The target was a transverse strain of -0.53 % for Ti3TaSi4 (Pmmm), within 0.06 %, reached by varying the strain along [100] under uniaxial stress. The calculations used LDA in VASP. Runs were possible only at -1.6, -0.8, +0.8 and +1.6 %.

At -0.8 %, the first run gave 0.28 %. The value so far was too high. Since a crystal that is stretched in one direction usually shrinks across it, the next run used +1.6 %, which gave -0.55 %. This was close enough to -0.53 % to end the search. In total it took two runs.